The aim is to find the biaxial strain in the (0001) plane at which the volume per atom of LaYAl2O6 (R32) equals 10.610 Å³ to within 0.030 Å³. Calculations were performed with PBE in Quantum ESPRESSO. Within this data set, the setting takes the values -2, -1, 0, +1 and +2 % only.

A first run was made at +2 %. It gives 11.126 Å³. The result is too high. The side of the next step is fixed by the fact that stretching a crystal usually gives it more volume, and the run at +1 % gave 10.957 Å³. Drawing a straight line through the last two points places the target at about −1.1 %. The run at −1 %, the nearest available setting, gives 10.627 Å³. This value lies within the tolerance of the target, and the search stops here.